Which of 12 crystals that contain oxygen has a band gap of 1.15 eV within 0.20 eV? To answer this, the band gap was calculated candidate by candidate using r2SCAN in the unnamed code. Values of the formation energy from earlier calculations are collected below for all candidates.

```
candidate           formation energy (eV/atom)
BaSrHf2O6 (Imm2)                       −3.6405
Sr2Cu3O5 (Cmmm)                        −1.6774
LuY3O6 (Cm)                            −3.8192
SrCaZr2O6 (P4/mmm)                     −3.4731
MgGeSn2O6 (R3)                         −1.7933
SrPtTeO6 (P312)                        −1.5738
Ba2TiPbO6 (Fm-3m)                      −2.6599
Ba2InOsO6 (Fm-3m)                      −2.2242
CaHf2PbO6 (Imm2)                       −3.1844
MgZn4S2O3 (Cm)                         −1.5138
Hf4In2BO (P-3m1)                       −0.8976
Mn3CuO4 (Fmmm)                         −1.5266
```

Among crystals that contain oxygen, a higher formation energy has mostly gone with a smaller band gap in earlier results, and the selection was made accordingly. The first candidate is Sr2Cu3O5, with a band gap of 0.00 eV. To raise the result, a candidate with a lower formation energy was selected: Ba2InOsO6, with −2.2242 eV/atom. It gives 1.03 eV. This crystal meets the criterion, and the search stops here.